We want the strain along [111] under uniaxial stress at which VFeCoGe (F-43m) has a mean nearest-neighbour distance of 2.473 Å. A tolerance of 0.003 Å is allowed. The runs use PBE in GPAW. The setting is limited to a fixed set. It can take -2.25, -1.5, -0.75 and 0 %, and nothing in between.

The search begins at −2.25 %, where the value is 2.427 Å. We try −1.5 % next, because the value is too low and stretching a crystal usually moves its atoms apart. The run gives 2.449 Å. A straight line through the last two runs reaches the target at about −0.68 %. The nearest available setting is −0.75 %. It gives 2.472 Å. That is close enough to 2.473 Å. We stop here.